At which biaxial strain in the (0001) plane does the mean nearest-neighbour distance of HfSeS (P-3m1) come to 2.59 Å, within 0.01 Å? Calculations with PBE+D3(BJ), run in the unnamed plane-wave code, are used to answer this. Only the settings -1.5, 0, +1.5 and +3 % can be used for runs.

First, 0 % is tried, giving 2.61 Å. The value so far is too high. Since stretching a crystal usually moves its atoms apart, -1.5 % was run next. It gave 2.59 Å. This is within the tolerance of the target, and the search ends.